Among 10 crystals that contain fluorine, we look for one with a refractive index at 589 nm with excitons of 1.59, within 0.02. The refractive index at 589 nm with excitons is calculated for one candidate at a time with HSE06+BSE in VASP. The crystal structures used here had been relaxed beforehand with a different method, HSE06+D3.

Earlier calculations already provide the energy of the first bright exciton of each candidate, as listed below.

| candidate | structure | first bright exciton (eV) |
|---|---|---|
| GeH3F | P2_1/c | 5.40 |
| AsNF2 | Cmc2_1 | 4.23 |
| H3CF | P2_1/c | 7.31 |
| GeF4 | C2/c | 5.09 |
| SiH3F | P2_1/c | 5.28 |
| CF4 | C2/c | 9.61 |
| PNF2 | Cmc2_1 | 5.39 |
| AsPN2F4 | Cm | 4.42 |
| AsOF | Cc | 4.42 |
| SiF4 | C2/c | 7.98 |

The choice of candidates is guided by what earlier results show for crystals that contain fluorine: a higher energy of the first bright exciton usually comes with a lower refractive index at 589 nm with excitons.

We start with H3CF. Its refractive index at 589 nm with excitons is 1.45. Too low, so we move to a lower energy of the first bright exciton. The choice is PNF2, whose energy of the first bright exciton is 5.39 eV, and its result is 1.60. This is close enough to the target of 1.59, so this crystal is the one the search was looking for, found after two runs.